Which pressure gives GeSnN2 (R-3m) the right lattice parameter c

The question here is at which pressure the lattice parameter c of GeSnN2 (R-3m) reaches 16.453 Å, within 0.020 Å. We'll answer it with r2SCAN calculations in VASP 6.6.1. Keep in mind that the choices are 0, 2.5, 5 and 7.5 GPa. We can't do a run at any other setting.

First try: 0 GPa, which gives 16.560 Å.

The value so far is too high, and we know that pressure usually shortens the lattice parameters. That points us to 2.5 GPa, which gives 16.450 Å.

This is close enough to 16.453 Å, within the tolerance, so the search is done after two runs.

Between the runs, exactly 16.453 Å would fall at approximately 2.43 GPa, by interpolation.